Among 11 crystals that contain niobium, I searched for one with a formation energy of -1.239 eV/atom, within 0.100 eV/atom. The calculations used LDA in SIESTA 5.4.2, one candidate per run. Earlier calculations give the mean nearest-neighbour distance of each candidate. Here they are:

```
candidate            mean nearest-neighbour distance (Å)
Nb3WTeSe4S3 (Cm)                                    2.50
Ti2NbMoS8 (P-6m2)                                   2.41
HfNbO4 (I4_1/amd)                                   2.14
NbBiSe4 (Pmn2_1)                                    2.61
Na2TaNbO6 (P4/m)                                    2.06
NbCrSe4 (Cmmm)                                      2.46
BaSrNb2O6 (P4/mmm)                                  2.17
Ta3Nb3P2N4 (P1)                                     2.25
TiTaNbN3 (C2/m)                                     2.13
Li2MgNb2O7 (I4/mmm)                                 2.00
Nb2WMoS8 (Cm)                                       2.41
```

The choice was guided by earlier results for crystals that contain niobium. In those, a larger mean nearest-neighbour distance mostly came with a higher formation energy. NbCrSe4 came first. Its formation energy is -0.475 eV/atom. The result is above the target. I moved to a crystal with a smaller mean nearest-neighbour distance, Ta3Nb3P2N4 with 2.25 Å. It comes out at -1.228 eV/atom. That matches the target of -1.239 eV/atom. The search ends with this crystal, after two runs.